Locating a target mean nearest-neighbour distance for Zr3SeS5 (R3) by scanning the biaxial strain in the (0001) plane

The target is a mean nearest-neighbour distance of 2.583 Å (within 0.001 Å) for Zr3SeS5 (R3). Calculations with r2SCAN+D3(BJ) in the unnamed plane-wave code locate the required biaxial strain in the (0001) plane. Runs are available at -1, -0.5, 0, +0.5 and +1 % and at no intermediate values.

Initially, at 0 %, the value is 2.575 Å. The value so far is too low. Since stretching a crystal usually moves its atoms apart, the next run uses +0.5 % and gives 2.579 Å. From a straight line through the two latest results, the target lies near +1.00 %. We use +1 %, the closest setting, and obtain 2.583 Å. This value is within the tolerance, and the search stops here after three runs.